**Determination of the strain along [111] under uniaxial stress at which BaSe (rock salt) attains a prescribed mean nearest-neighbour distance**

This problem asks for the strain along [111] under uniaxial stress that brings the mean nearest-neighbour distance of BaSe (rock salt) to 3.336 Å, within 0.001 Å. Each run is a PET-OMat-S calculation in UPET. Calculations can be carried out only at the following settings: -3, -2, -1 and 0 %.

A first run is made at 0 %. It gives 3.344 Å. It is known that stretching a crystal usually moves its atoms apart. As the value so far is too high, the next setting lies on the side this indicates, and the run at −2 % gives 3.336 Å. This is within the tolerance, and the search ends here.